**Selecting from crystals of three elements by effective electron mass**

We searched 10 crystals of three elements for an effective electron mass of 0.85 mₑ within 0.04 mₑ, calculating one candidate at a time with GFN1-xTB in tblite 0.8.0. The geometries come from an earlier PBEsol relaxation.

The band gap of each candidate is known from earlier calculations and listed below.

```json
[
  {"candidate": "Si4GeC5 (P3m1)", "band gap (eV)": 2.45},
  {"candidate": "TiSi6C7 (R3m)", "band gap (eV)": 0.40},
  {"candidate": "ZrSi4C5 (P3m1)", "band gap (eV)": 1.05},
  {"candidate": "Si5GeN8 (Pm)", "band gap (eV)": 4.93},
  {"candidate": "Si4SnC5 (P3m1)", "band gap (eV)": 1.95},
  {"candidate": "TiSi3C4 (P3m1)", "band gap (eV)": 0.69},
  {"candidate": "Si6GeC7 (R3m)", "band gap (eV)": 2.24},
  {"candidate": "ZrSi3C4 (P3m1)", "band gap (eV)": 0.97},
  {"candidate": "Si4SnC5 (R3m)", "band gap (eV)": 2.18},
  {"candidate": "Si4PbC5 (P3m1)", "band gap (eV)": 1.90}
]
```

Earlier results show that, for crystals of three elements, the effective electron mass is mostly smaller when the band gap is larger. This guides which candidate comes next. The search begins with ZrSi4C5, at 3.80 mₑ. Too high. Next is Si5GeN8, with the larger band gap of 4.93 eV, giving 0.70 mₑ. Too low. Next is Si4GeC5, with the smaller band gap of 2.45 eV, giving 0.83 mₑ. The target, 0.85 mₑ, is met within tolerance, so the search ends with this crystal after three runs.